**Basal-plane Drude plasma energy of HfB2 (P6/mmm) as a function of pressure**

The pressure is varied until the calculated basal-plane Drude plasma energy of HfB2 (P6/mmm) comes within 0.01 eV of 5.02 eV. All runs use PBEsol in Quantum ESPRESSO 7.5. Results may be obtained at 0, 4, 8, 12 and 16 GPa, but not at intermediate or other settings.

A first calculation at 0 GPa gives a value of 4.83 eV. The value from the first run was too low, and that run already used an extreme setting. So the search can only go one way. 4 GPa comes next and gives 4.88 eV.

A linear estimate from the last two runs places the target near 15.2 GPa. The closest available setting is 16 GPa, which gives 5.01 eV. As this is within the tolerance of the target value, no further runs were made. The search required three runs.

All calculations described above are summarized below in chronological order.

| pressure (GPa) | basal-plane Drude plasma energy (eV) |
|---|---|
| 0 | 4.83 |
| 4 | 4.88 |
| 16 | 5.01 |